# Screening of crystals of space group P4/mmm by mean nearest-neighbour distance

The task is to identify which of 12 crystals of space group P4/mmm reaches a mean nearest-neighbour distance of 3.289 Å within 0.040 Å. Calculations with PBE in VASP 6.6.1 treat one candidate at a time.

The table below lists each candidate together with its mean atomic mass, which is known beforehand.

| candidate | mean atomic mass (u) |
|---|---|
| ZnAg | 86.6 |
| TiRuPb2O6 | 65.9 |
| Al5CuWMo | 59.8 |
| NaBi | 116.0 |
| Ba2YNbO6 | 55.2 |
| TiAl2W | 71.4 |
| Ba2SeS | 96.4 |
| Mn2FeNi | 56.1 |
| YPbPO | 85.8 |
| TiTaAg2 | 111.1 |
| CoNiPd2 | 82.6 |
| MnIn2Co | 85.9 |

The choice of candidates is guided by earlier results for crystals of space group P4/mmm, in which a higher mean atomic mass mostly coincides with a larger mean nearest-neighbour distance. Starting with Al5CuWMo, the mean nearest-neighbour distance is found to be 2.677 Å. To raise the value, the next candidate is Ba2SeS, with a higher mean atomic mass of 96.4 u. Its result is 3.273 Å. This crystal fulfils the condition, which concludes the search.